**Finding the wanted density among crystals of space group Cmcm**

Using PBE in the unnamed plane-wave code, we calculate the density of 12 crystals of space group Cmcm one at a time until one lies within 0.300 g/cm³ of 7.103 g/cm³. The mean atomic mass needs no new calculation. Its values for all candidates are:

| candidate | mean atomic mass (u) |
|---|---|
| NiAgO2 | 50 |
| Si | 28 |
| Na2FeO4 | 24 |
| CsLaZnTe3 | 120 |
| Mo3B | 75 |
| La4BiSb | 148 |
| CdSeO4 | 43 |
| MgGe2O5 | 31 |
| InCl | 75 |
| AlWB | 74 |
| NaLiH4Cl2O2 | 14 |
| CuSeO4 | 34 |

Among crystals of space group Cmcm, a higher mean atomic mass has mostly gone with a higher density in earlier results. The search uses this to choose candidates. We start with CdSeO4 and obtain a density of 4.656 g/cm³. The result falls short of the target. We pick a crystal with a higher mean atomic mass, Mo3B at 75 u, and obtain 9.347 g/cm³. The last two results, joined by a straight line, point to a mean atomic mass near 60 u. Running NiAgO2, whose mean atomic mass of 50 u is the nearest among those left, gives 7.062 g/cm³. The result matches the target of 7.103 g/cm³, so this is the crystal sought. The search ends after three runs.